# Dependence of the shear modulus of CaF2 (fluorite) on the pressure

The aim is to find the pressure at which the shear modulus of CaF2 (fluorite) reaches 56 GPa, within 1 GPa. Calculations with PET-OMAD-S in UPET are used to answer this. Calculations are available only at the settings 0, 4, 8 and 16 GPa.

The first run, at 4 GPa, gives 50 GPa. Since the result is too low and its dependence on the setting is not yet known, a second calculation is made at 0 GPa, giving 43 GPa. The last two results, joined by a straight line, point to about 7.4 GPa. Since the nearest available setting is 8 GPa, the next run is made there. It gives 51 GPa. A linear estimate from the last two results places the target near 13.0 GPa. The closest setting that can be used is 16 GPa, and it yields 56 GPa. This is close enough to the target of 56 GPa, and the search stops.